Goal: the biaxial strain in the (0001) plane where WS2 (P6_3/mmc)'s density comes to 7.381 g/cm³, within 0.030 g/cm³. Calculations are done with r2SCAN+D3(BJ)-ATM in the unnamed plane-wave code. The choice of setting is limited to -2.4, -1.2, 0, +1.2 and +2.4 %.

We begin at −1.2 % and get 7.690 g/cm³.

So far the value is too high. Since stretching a crystal usually lowers its density, we move to +1.2 %. The result is 7.399 g/cm³. This meets the target 7.381 g/cm³. No further runs are needed.